Which of 13 crystals of space group P3m1 has a minimum optical phonon frequency of 22.4 cm⁻¹, within 2.0 cm⁻¹? I calculated the minimum optical phonon frequency with PBE+D3 in SIESTA, one candidate at a time.

Values of the mean nearest-neighbour distance from earlier calculations are available for all candidates. They are listed here.

```
candidate,mean nearest-neighbour distance (Å)
In4TeSeS2,2.6768
AlGaSbP,2.4701
AlGa2InSb4,2.7093
SrMg2CO,2.3339
Zn2TeSe,2.5304
HgCdSe2,2.6416
Zn5CdSeS5,2.3500
MgZnCdO3,2.0165
Ga4Se3S,2.4594
MgZn3Se2S2,2.4006
Ga4TeSeS2,2.4689
Cd2HgTe3,2.8458
AlGaSbAs,2.5449
```

For crystals of space group P3m1, earlier results indicate that a larger mean nearest-neighbour distance mostly goes with a smaller value of minimum optical phonon frequency, and I chose the candidates with this in mind. A first run for In4TeSeS2 gives 19.2 cm⁻¹. That is too low, so I turned next to a crystal with a smaller mean nearest-neighbour distance: HgCdSe2, whose mean nearest-neighbour distance is 2.6416 Å. It gives 20.8 cm⁻¹. So this is the crystal that the search was meant to find, reached after two runs.